The question here is which of 9 crystals that contain zinc has a band gap of 0.6 eV, within 0.1 eV. We calculate the band gap for one candidate at a time, using r2SCAN in the unnamed code.

Earlier calculations provide the mean nearest-neighbour distance of every candidate, as summarized in the following table.

```
candidate          mean nearest-neighbour distance (Å)
Zn4Cd2Te3S3 (Cm)                                 2.462
ZnCdHg4Se6 (Cm)                                  2.578
ZnCdSi2Bi4 (I-4)                                 2.726
Zn5Cd2Se7 (R3m)                                  2.477
CdZnS2 (I-42d)                                   2.391
Zr2ZnPbS6 (Pmm2)                                 2.410
Sr2ZnBiP (P2_1/m)                                2.641
Zn2Cd3Te3S2 (R3m)                                2.573
Zn2Ge2Pb (I4/mmm)                                2.705
```

In crystals that contain zinc, as earlier results show, the band gap mostly decreases as the mean nearest-neighbour distance becomes larger. This served as our guide in the search. For ZnCdSi2Bi4, the first candidate, the calculated band gap is 0.0 eV. To bring the value up, we take Sr2ZnBiP, which has a smaller mean nearest-neighbour distance (2.641 Å). This gives 0.6 eV. This crystal is the one the search was after. Finding it took two runs in total.